Search among crystals that contain tellurium for a given minimum direct gap

Which of 10 crystals that contain tellurium had a minimum direct gap of 0.43 eV, to within 0.04 eV, was determined by calculating one candidate at a time with PBE in VASP. Before the search, the formation energy of each candidate was known from earlier calculations. The values were these.

```
candidate,structure,formation energy (eV/atom)
Mg6Te2SeS3,P3m1,-1.1624
ScBiTeO2,I4mm,-1.7890
HfSnTe4,I-4,-0.2635
NaCuTe,P4/nmm,-0.4787
Mg4Te3S,P-4m2,-0.9797
Zn4TeSe2S,I-4,-0.6454
V3GeTe5Se,Fmm2,-0.2484
BiSbTe2Se,Cm,-0.2211
Cd2TeS,P-4m2,-0.5089
Tl2CdSnTe4,I-42m,-0.3076
```

In earlier results for crystals that contain tellurium, those with a higher formation energy had mostly shown a smaller minimum direct gap. The candidates were selected on this basis.

First, Tl2CdSnTe4 was calculated, giving 0.58 eV.

The result exceeded the target, and BiSbTe2Se, whose formation energy was -0.2211 eV/atom, was chosen for its higher formation energy. It gave 0.37 eV.

Since the value was below the target, the search moved to a lower formation energy with HfSnTe4, at -0.2635 eV/atom, which gave 0.59 eV.

This was too high, so a crystal with a higher formation energy came next: V3GeTe5Se, with -0.2484 eV/atom. It gave 0.45 eV.

The result matched the target of 0.43 eV within the tolerance, so this crystal was the one sought.